The task is to pick, from 16 crystals that contain aluminium, a crystal with a band gap of 4.136 eV within 0.200 eV. We calculate the band gap with r2SCAN+D3(BJ) in GPAW 26.7.0, one candidate at a time. Earlier calculations give the formation energy for every candidate, as listed in the following table.

```
candidate       structure  formation energy (eV/atom)
Al3InAs2P2           P3m1                       −0.56
AlIn2Sb2As           P3m1                       −0.27
Al2Ga6TeSe7          P3m1                       −0.68
Al4AsP3              P3m1                       −0.69
Al3B5As8             P3m1                        0.18
AlGa3P4              P3m1                       −0.55
AlB5P3N3             P3m1                       −0.31
AlSb             wurtzite                       −0.23
AlGaIn2Te4           P3m1                       −0.43
Al2TeSe             P-3m1                       −0.59
Al2TeSe              P3m1                       −0.59
Al5Ga3Te3Se3S2         Pm                       −0.67
AlCl3                 R-3                       −1.82
AlB7N8               Fmm2                       −1.15
Al2BAs2P            I-4m2                       −0.31
AlAs            rock salt                       −0.28
```

In earlier results for crystals that contain aluminium, the formation energy and the band gap mostly move in opposite directions, those with a higher formation energy having a smaller band gap. We follow this trend in choosing. We begin with Al3InAs2P2, which gives 1.246 eV. Being below the target, this points to a lower formation energy, so we try AlCl3 at −1.82 eV/atom. It yields 6.021 eV. Joining the two most recent results by a straight line, the target should lie at a formation energy of roughly −1.32 eV/atom. We therefore try AlB7N8 (−1.15 eV/atom) and obtain 4.266 eV. This crystal is the one we were looking for, found after three runs.